**Finding the share of Si replaced by Ge that gives Si (diamond) a wanted lattice parameter a**

For Si (diamond), the lattice parameter a is to be brought to 5.4825 Å, within 0.0100 Å, by choosing the share of Si replaced by Ge. Calculations with Tersoff in LAMMPS at different settings settle the question. Calculations are available only at 0, 25, 62.5 and 87.5 %, so the answer has to be chosen from among these settings.

The search opens with a run at 62.5 %, which gives 5.5699 Å. This is too high, and with a single run it is not clear which way to go, so a second run is made at 25 %. It gives 5.4864 Å. With this result inside the tolerance, the search is finished.